## Finding the strain along [001] under uniaxial stress that gives TiNb5W2C4 (Pm) a chosen volume per atom

This search looks for the strain along [001] under uniaxial stress at which the volume per atom of TiNb5W2C4 (Pm) equals 13.22 Å³, to within 0.01 Å³. All runs are done with PBEsol in Quantum ESPRESSO. The available settings are -0.8, 0, +0.8 and +1.6 %, and no others can be run.

The search starts at 0 %. The result is 13.18 Å³.

The current result is too low, and stretching a crystal usually gives it more volume. The search therefore continues with +1.6 %, which gives 13.28 Å³.

By a linear estimate from the last two runs, the target lies at about +0.64 %. The next run uses the nearest setting, +0.8 %, and gives 13.23 Å³.

That lies within the tolerance around the target of 13.22 Å³. The search stops here.